# Search for the share of Se replaced by S that gives PbSe (single layer) a target band gap

The search concerns PbSe (single layer): which share of Se replaced by S gives a band gap of 1.245 eV, within 0.020 eV? It is carried out with PBEsol in GPAW. No settings other than 0, 25, 50, 75 and 100 % are available for runs.

The first run is made at 100 %. Result: 1.537 eV. The result from the first run, made at one end of the settings, is too high. The search is thus confined to one side, and 75 % follows. The value obtained is 1.403 eV. A straight line through the two latest results meets the target at about 46 %. The setting 50 % is taken as nearest and gives 1.238 eV. This is close enough to the target. The search was completed in three runs.